## A search for mean nearest-neighbour distance among crystals that contain arsenic

The aim is to find, among 10 crystals that contain arsenic, one with a mean nearest-neighbour distance of 2.1548 Å, give or take 0.0300 Å. Candidates are calculated one by one with r2SCAN in VASP 6.6.1. The table below gives the known mean atomic mass of each candidate.

```
candidate           mean atomic mass (u)
B12BiSb2As3P6 (Pm)                 41.37
Ga6AsN5 (Cm)                       46.94
NbCd2SbAs4 (Pmm2)                  92.40
Al3In3AsP5 (Cm)                    54.60
SnAsPS6 (R3)                       46.33
Sc2AsPO8 (I-4m2)                   26.98
Al5InAs3P3 (Cm)                    47.28
Ga5Sb2As2P (R3m)                   77.30
Y2AsPO8 (I-4m2)                    34.31
Al2BAsP2 (I-4m2)                   33.61
```

For crystals that contain arsenic, earlier data suggest the mean atomic mass and the mean nearest-neighbour distance mostly rise together: a higher mean atomic mass usually means a larger mean nearest-neighbour distance. This steers the search.

1. We start with Sc2AsPO8. Its mean nearest-neighbour distance comes out at 1.7046 Å.
2. Too low, so the next pick has a higher mean atomic mass. That is Al3In3AsP5, at 54.60 u, and it comes out at 2.4158 Å.
3. The last two results, taken on a straight line, suggest a mean atomic mass of roughly 44.46 u. Nearest to that among the rest is SnAsPS6 (46.33 u), giving 2.3078 Å.
4. Using a linear estimate, a mean atomic mass of about 34.61 u should hit the target. The best match left is Y2AsPO8, with 34.31 u, and its result is 1.7319 Å.
5. A linear estimate from the last two results points to a mean atomic mass of about 43.14 u. The closest remaining candidate is B12BiSb2As3P6 (41.37 u), which gives 2.0342 Å.

The search ends without a match. Based on the results so far and the rule guiding the search, the wanted crystal should have a mean atomic mass between 41.37 u and 46.33 u, but none of the untried candidates falls in that range. The closest result was B12BiSb2As3P6's, at 2.0342 Å. This took five runs in total.